## Tuning the volume per atom of CuAuSn2 (Imm2) through the biaxial strain in the (100) plane

The question for CuAuSn2 (Imm2) is this: at which biaxial strain in the (100) plane does its volume per atom come to 20.29 Å³, within 0.06 Å³? Calculations with PET-MAD-S 1.6 in UPET 0.3.1 will tell us. The only settings at which we can run the calculation are -3, -1.5, 0, +1.5 and +3 %.

At 0 %, the first calculation gives a value of 20.85 Å³. To correct a value that is too high, we use the fact that stretching a crystal usually gives it more volume. It points to −3 % as the next setting, for which we find 20.25 Å³. This meets the target of 20.29 Å³ within the tolerance, which brings the search to an end.